### Search among crystals that contain carbon for a given maximum atomic spin moment

The question is which of 14 crystals that contain carbon reaches a maximum atomic spin moment of 2.072 μB, with a tolerance of 0.070 μB. Candidates are calculated individually with LAK in VASP. The crystal structures were relaxed with PBE before these calculations. The table lists the density of states near the Fermi level of each candidate, taken from earlier calculations.

| candidate | structure | DOS within 0.2 eV of the Fermi level (states/eV per atom) |
|---|---|---|
| TmAg2B2C | I4/mmm | 0.865 |
| CaFeCO2 | P4/mmm | 0.187 |
| CoBC | P-6m2 | 0.376 |
| CrMoC2 | P4/mmm | 0.334 |
| BaFeCO2 | P4/mmm | 0.151 |
| MnBC | P-6m2 | 0.144 |
| Al2Fe3Mo3C2 | P-4m2 | 0.585 |
| TiW3CN3 | P3m1 | 0.338 |
| SrFeCO2 | P4/mmm | 0.177 |
| Fe4C | Pm-3m | 0.681 |
| Ti4CrC5 | R-3m | 0.243 |
| FeBC | P6_3mc | 0.119 |
| FePbCO2 | P4/mmm | 0.128 |
| Mn3SnC | Pm-3m | 0.538 |

The candidates are crystals that contain carbon. For such crystals that contain carbon, earlier results link a higher density of states near the Fermi level with a smaller maximum atomic spin moment in most cases. The choice relies on this link.

Starting with SrFeCO2, the result is 3.124 μB. Since the value is above the target, a crystal with a higher density of states near the Fermi level is chosen next. This is CoBC (0.376 states/eV per atom), which gives 1.917 μB. Fitting a straight line to the last two points gives a target density of states near the Fermi level near 0.350 states/eV per atom. TiW3CN3, with 0.338 states/eV per atom, is the nearest candidate left and gives 0.623 μB. For TiW3CN3, the result departs from the rule of thumb and moves away from the target. Factors besides density of states near the Fermi level play a role here. The search proceeds. To bring the value up, CaFeCO2 is calculated next, with a lower density of states near the Fermi level of 0.187 states/eV per atom. It yields 3.039 μB. Joining the two most recent results by a straight line indicates a density of states near the Fermi level of about 0.247 states/eV per atom. Among those left, Ti4CrC5 (0.243 states/eV per atom) lies nearest and gives 2.096 μB. This crystal is the one that was looked for, and the search ends here.